## Biaxial strain in the (0001) plane as a control on the minimum direct gap of Li16Nb2N8O (R-3)

The aim is to find the biaxial strain in the (0001) plane at which Li16Nb2N8O (R-3) attains a minimum direct gap of 3.451 eV, to within 0.005 eV. Calculations with AM05 in SIESTA 5.4.2 provide the answer. A prior relaxation with PBE supplies the crystal structures for these calculations. Runs are available at -1.6, -0.8, 0, +0.8 and +1.6 % and at no other settings.

A first run at 0 % returns 3.492 eV. This is too high, and a single run does not show which way to go, so a second run follows at -1.6 %. It gives 3.540 eV. A straight line through the last two runs reaches the target at about +1.37 %. The nearest available setting is +1.6 %, and it gives 3.439 eV. The target sits between the values at 0 % and +1.6 %. The intermediate setting +0.8 % gives 3.465 eV. No available setting meets the target. The target of 3.451 eV lies between the results for +0.8 % and +1.6 %, which are neighbours, and +1.6 % comes closest with 3.439 eV. Linear interpolation between them places the target near +1.23 %.